# Target density for Mg3H4Se5 (P-3m1): a search over pressure

The aim of this search is to find the pressure at which the density of Mg3H4Se5 (P-3m1) reaches 4.138 g/cm³, within 0.030 g/cm³. Each setting is checked by a calculation with LDA in VASP. The available settings are 0, 2, 4 and 6 GPa, and runs at any other setting are not possible.

A first calculation at 2 GPa yields 3.966 g/cm³. It is known that pressure raises the density. With the value so far too low, the workflow continues on the side this indicates and calculates 4 GPa, which yields 4.135 g/cm³. Since the result falls inside the tolerance, the search is complete after two runs.